Which of 9 crystals of four elements attains an effective hole mass of 3.333 mₑ, within a tolerance of 0.070 mₑ? Candidates are calculated in turn, at the PBE level in CP2K. The geometries used here are those obtained from an earlier relaxation with PBEsol.

Earlier calculations give the band gap of each candidate, as listed in the table below.

| candidate | structure | band gap (eV) |
|---|---|---|
| Sc4AlGaAs6 | P3m1 | 0.9 |
| Zr2GeSnO8 | P-4m2 | 1.0 |
| KLaTi2O6 | Pmm2 | 1.8 |
| CsLiSnN2 | P-4m2 | 0.6 |
| Sc2Al3In3O12 | R3 | 3.1 |
| Ba2CrHgS4 | P4/mmm | 0.8 |
| LiGaSeS | I2_12_12_1 | 2.5 |
| LaY2NbO7 | Cmcm | 3.0 |
| BaSn2PbO6 | Amm2 | 1.1 |

Which candidate to try is decided with reference to crystals of four elements, for which earlier work shows that a larger band gap is mostly accompanied by a larger effective hole mass.

We begin with LiGaSeS, which gives 0.494 mₑ.

As the result falls short of the target, the next candidate should have a larger band gap. Sc2Al3In3O12, with 3.1 eV, yields 3.322 mₑ.

The target of 3.333 mₑ is matched to within the tolerance, and the search among the crystals stops here.